## Worked example: the biaxial strain in the (001) plane at which CrN (I4/mmm) reaches a given volume per atom

Here the biaxial strain in the (001) plane is varied until the volume per atom of CrN (I4/mmm) lies within 0.01 Å³ of 8.59 Å³. Every run uses PBEsol and the program VASP 6.6.1. The settings at which a run can be made are -1, -0.5, 0, +0.5 and +1 %, and none besides.

The opening run is made at 0 %, and it returns 8.44 Å³. It is known that stretching a crystal usually gives it more volume. With the present result too low, that points us towards +1 %, and the calculation there gives 8.59 Å³. This is within the tolerance, so the search stops here.